Reaching a chosen lattice parameter b in ThCr2B6 (Immm) by adjusting share of B replaced by F

For ThCr2B6 (Immm), we search for the share of B replaced by F that yields a lattice parameter b of 6.5496 Å, allowing a deviation of 0.0100 Å. Each trial is a calculation with r2SCAN+rVV10 in the unnamed plane-wave code. The settings available for the runs are limited to 0, 5.56, 8.33 and 16.67 %.

The first run, at 5.56 %, gives 6.6438 Å. So far the value is above the target. To learn which way to go, we make a second run at 16.67 %, and it returns 6.8341 Å.

A straight line through the last two runs reaches the target at about 0.1 %. The nearest available setting is 0 %, and there the result is 6.5429 Å. The result is close enough to the target value of 6.5496 Å to fall within the tolerance, and the search is complete after three runs.